At which strain along [110] under uniaxial stress does the uniaxial stress of Zn2AlNi3 (P4/mmm) equal −3.3 GPa, within 0.2 GPa? The question is answered by PET-OMAD-S calculations in UPET 0.3.1. The setting can take only the values -2.4, -1.2, +1.2 and +2.4 %, and no others are available for calculation.

The initial run is made at +2.4 % and gives 1.0 GPa. At this stage the result was too high. It is known that more stretching needs more tensile stress. Accordingly, the search moved to −1.2 %, where the calculated value was −1.4 GPa. The last step went the right way but not far enough, so the next run is made further on, at −2.4 %. It gives −3.3 GPa. This result lies within the tolerance, and the search ended.